## Finding the strain along [111] under uniaxial stress at which BP (zinc blende) reaches a target minimum direct gap

The question is at which strain along [111] under uniaxial stress the minimum direct gap of BP (zinc blende) reaches 3.309 eV, within 0.009 eV. This can be answered with calculations using PBE in FLEUR MaX-R8.1. The atomic positions and cell shapes were taken from a prior PBEsol relaxation. Runs can be set up at -1.5, -1, -0.5 and 0 %, but not at any setting other than these.

The first run, at −1.5 %, gives 3.252 eV.

At an end of the range, the first value was too low. There is nothing further out to try, so the search steps inward to −1 %, where the value is 3.310 eV. At −1 % the result, 3.310 eV, is close enough to 3.309 eV, so the search ends after two runs.